The question here is at which strain along [0001] under uniaxial stress the density of Mg5ZnTe6 (P-31m) reaches 5.174 g/cm³, within 0.004 g/cm³, and calculations with PBEsol in the unnamed code are used to answer it. At our disposal are runs at the settings -2, -1, 0, +1 and +2 % and at no others, and it is within this set that the answer has to be found.

At 0 %, the starting point, the result is 5.208 g/cm³. It is known that stretching a crystal usually lowers its density. With the current value too high, this fixes the side on which the search must continue, and the run with +2 % returned 5.163 g/cm³. Since the target falls between the values found at 0 % and +2 %, we try +1 %, which lies between them, and obtain 5.181 g/cm³. With +1 % and +2 % adjacent among the available settings and their results lying on opposite sides of 5.174 g/cm³, no setting remains that could satisfy the tolerance. The nearest result, 5.181 g/cm³, comes from +1 %. A linear estimate between the two suggests that the target would be met at about +1.4 %.